## Finding the biaxial strain in the (001) plane at which SrCu2O2 (I4_1/amd) reaches a target volume per atom

This section determines which biaxial strain in the (001) plane brings the volume per atom of SrCu2O2 (I4_1/amd) to 14.77 Å³ within 0.04 Å³, using r2SCAN in VASP. Calculations are available only at -1, 0, +1 and +2 %.

The initial run is made at 0 % and gives 14.66 Å³. It is known that stretching a crystal usually gives it more volume. Given a result that is too low, the search continued with +2 %, which gave 15.04 Å³. A straight line through the last two runs reaches the target at about +0.6 %. The nearest available setting is +1 %, which gives 14.85 Å³. The search ends without a suitable setting. The target 14.77 Å³ lies between the results for the neighbouring settings 0 % and +1 %, but neither falls within the tolerance. The closest is +1 %, with 14.85 Å³, and a straight line between the two results reaches the target at about +0.6 %.